# Which pressure gives the target lattice parameter a in MoSiC2 (P3m1)

For MoSiC2 (P3m1), the lattice parameter a is to be brought to 3.10 Å within 0.01 Å by choosing the pressure. Runs use r2SCAN in the unnamed code. No setting other than 0, 4, 8, 12 and 16 GPa can be run.

A first run is made at 8 GPa. It gives 3.08 Å. The value so far is too low. Since pressure usually shortens the lattice parameters, the next setting is 0 GPa, on the side this points to. It gives 3.12 Å. A straight line through the last two runs reaches the target at about 4.0 GPa. The nearest available setting, 4 GPa, gives 3.10 Å. The result is within the tolerance. The search is complete after three runs.